Screening crystals that contain magnesium for a target formation energy

The task here is to pick out, from 15 crystals that contain magnesium, one with a formation energy of -1.2912 eV/atom to within 0.0800 eV/atom. The formation energy is calculated one crystal after another, using AM05 in SIESTA 5.4.2. From earlier calculations, the volume per atom of each candidate is already known:

| candidate | structure | volume per atom (Å³) |
|---|---|---|
| Mg2Zn5CdO8 | Pm | 12.40 |
| CsMg4As2P | P4/mmm | 26.37 |
| LaMg | CsCl type | 30.16 |
| Mg4ZnHgO6 | P-3m1 | 10.31 |
| Mg3ZnSe4 | P-43m | 25.74 |
| LiMgGa2Ge2 | P3m1 | 18.23 |
| Mg2GaAgTe4 | I-42m | 32.19 |
| KMgScN2 | P-4m2 | 19.08 |
| MgCdO2 | P3m1 | 14.35 |
| MgV2O6 | C2/m | 12.97 |
| MgZn2Hg2O5 | C2/m | 11.55 |
| Mg4SbNCl2 | I-4m2 | 19.88 |
| Mg2SeS | P-4m2 | 24.95 |
| Mg3Cd4Se5S2 | R3m | 26.93 |
| Mg3Hg4Se5S2 | R3m | 27.44 |

Past results on crystals that contain magnesium point one way. A larger volume per atom usually comes with a higher formation energy, and that helps decide what to try.

Starting with Mg3Cd4Se5S2, the calculated formation energy is -0.8615 eV/atom.

That's too high, so next is a crystal with a smaller volume per atom: Mg2SeS, at 24.95 Å³. It gives -1.3114 eV/atom.

This result fits, so this crystal is the answer and the search ends.